Which of the crystals of space group P3m1 that contain nitrogen has the wanted transverse speed of sound

Which of 13 crystals of space group P3m1 that contain nitrogen has a transverse speed of sound of 2.53 km/s, within 0.08 km/s? The transverse speed of sound is calculated with PET-OMat-S in UPET, one candidate at a time.

The table below lists the volume per atom of each candidate, taken from earlier calculations.

| candidate | volume per atom (Å³) |
|---|---|
| Zr3Hf2NbN6 | 11.770 |
| YScGaN3 | 11.991 |
| AlFeAsN | 15.788 |
| In8Sb3As4N | 30.423 |
| Nb4CN3 | 11.344 |
| CrW2MoN4 | 9.821 |
| Ta2W4CN5 | 10.536 |
| ZrMo2CN2 | 10.940 |
| Ta4WCN4 | 10.947 |
| W3Mo5N8 | 10.173 |
| ScGa2N3 | 12.747 |
| ZrCrMo4N6 | 10.187 |
| Ta2W3CN4 | 10.684 |

Earlier results for crystals of space group P3m1 that contain nitrogen show that those with a larger volume per atom mostly have a lower transverse speed of sound, and this guides the choice.

Starting with Ta2W4CN5, the transverse speed of sound comes out as 3.76 km/s. AlFeAsN follows, as its volume per atom of 15.788 Å³ is larger and the last result was too high. The result is 2.13 km/s. A straight line through the last two results puts the target at a volume per atom of about 14.499 Å³. Of those left, ScGa2N3 comes nearest (12.747 Å³), and it gives 3.74 km/s. Across three runs, the search did not find the wanted crystal. Going by the results and the guiding rule, its volume per atom ought to be between 12.747 Å³ and 15.788 Å³. None of the untried candidates is in that range. The closest result came from AlFeAsN, at 2.13 km/s.